Picking out a crystal with the right formation energy from crystals of space group Pm that contain tin

Our goal is a crystal with a formation energy of 0.1185 eV/atom, within 0.0200 eV/atom, chosen from 14 crystals of space group Pm that contain tin. The calculations use PBEsol in CP2K 2026.2, and we run them for one candidate at a time.

The table below lists the volume per atom of each candidate, known from earlier calculations.

```
candidate    volume per atom (Å³)
Si5Sn3C4                    16.31
Si2Sn                       25.10
Ni3Au3Sn2                   15.89
Ni4SiSn3                    15.84
Pt4SiSn3                    18.84
Ni3Cu3Sn2                   13.43
Ge2SnN4                     14.02
In3Ni3Sn2                   18.98
HfSi3GeSnN8                 12.81
Ni3Ag3Sn2                   15.74
Si2GeSn                     24.74
Si4GeSn3                    26.26
SiGe4Sn2Pb                  28.45
InCuAg4Sn2                  19.60
```

When we choose among the candidates, a pattern from earlier results helps. In crystals of space group Pm that contain tin, those with a larger volume per atom mostly also have a higher formation energy. We start with SiGe4Sn2Pb, whose formation energy comes out as 0.1705 eV/atom. The result is above the target. Moving to a smaller volume per atom leads to Si4GeSn3, whose volume per atom is 26.26 Å³. The calculation gives 0.1459 eV/atom. A straight line through the last two results puts the target at a volume per atom of about 23.82 Å³. Of the candidates left, Si2GeSn comes nearest, with 24.74 Å³, and it gives 0.1065 eV/atom. This lies close enough to 0.1185 eV/atom, so the search ends with this crystal after three runs.